### Search for the pressure that gives TaNbAl6 (C2/m) the wanted density

The aim is to find the pressure at which TaNbAl6 (C2/m) has a density of 6.10 g/cm³ (within 0.02 g/cm³), using PBEsol calculations carried out with Quantum ESPRESSO 7.5. Only the settings 0, 2, 4 and 8 GPa were accessible in the calculations.

The first run, at 2 GPa, gives 5.88 g/cm³. Given that pressure raises the density, and that the value so far is too low, the next setting is 4 GPa. It gives 5.96 g/cm³. A linear estimate from the last two points puts the target near 7.5 GPa, so the next run is at 8 GPa, the closest available setting. It yields 6.11 g/cm³. The result meets the target of 6.10 g/cm³ within the tolerance, which ends the search.

For reference, the runs discussed above are summarized below in chronological order.

```
pressure (GPa)  density (g/cm³)
2                          5.88
4                          5.96
8                          6.11
```